Search among crystals of space group P-43m for a target Debye temperature

The aim is to identify which of 12 crystals of space group P-43m has a Debye temperature of 486.89 K within 30.00 K. Candidates are calculated one after another with r2SCAN in the unnamed code. Below, each candidate is listed with its mean nearest-neighbour distance from earlier calculations.

| candidate | mean nearest-neighbour distance (Å) |
|---|---|
| CdHg3Te4 | 2.843 |
| Ti4Ni3PtGe4 | 2.457 |
| B4PN3 | 1.665 |
| Hg4TeS3 | 2.618 |
| Sn5C3 | 2.331 |
| Ge3C5 | 1.777 |
| FeCu3Se4 | 2.384 |
| In4P3N | 2.356 |
| SiGe4Sn3 | 2.523 |
| Si7Ge | 2.364 |
| Hg3PbS4 | 2.612 |
| Sc4Au4Ge3Sn | 2.710 |

For crystals of space group P-43m, it is known from earlier results that a larger mean nearest-neighbour distance is mostly accompanied by a lower Debye temperature. This trend is used to select the next candidate. The first candidate is In4P3N, for which a Debye temperature of 309.28 K is obtained. A smaller mean nearest-neighbour distance is sought in the next candidate because the last result lies below the target. This leads to Sn5C3, with 2.331 Å, which gives 312.26 K. This result is below the target, so a crystal with a smaller mean nearest-neighbour distance is taken next: Ge3C5, whose mean nearest-neighbour distance is 1.777 Å. It gives 882.86 K. The search was ended at this stage. According to the guiding rule and the values computed so far, a mean nearest-neighbour distance between 1.777 Å and 2.331 Å would be required. None of the untried candidates has a mean nearest-neighbour distance in that range. The closest value, 312.26 K, was obtained for Sn5C3.